Isotropic strain as a handle on the volume per atom of MoTe2 (2H-MoS2 type)

What we want is the isotropic strain at which MoTe2 (2H-MoS2 type) has a volume per atom of 24.2 Å³, give or take 0.1 Å³. To find it, we run PBE+D3(BJ) calculations in the unnamed plane-wave code. The runs available to us cover -2.54, -1.26, -0.62 and 0 %, and nothing in between.

At −2.54 %, the first calculation comes out at 22.4 Å³. We are too low at this point. The physics helps here: a stretched lattice has more volume per atom. So we move to −1.26 %, and that gives 23.3 Å³.

If the change were linear, the target would be at about +0.02 %. Nearest to that is 0 %, and the run there gives 24.2 Å³. Here the result is inside the tolerance, and the search is done after three runs.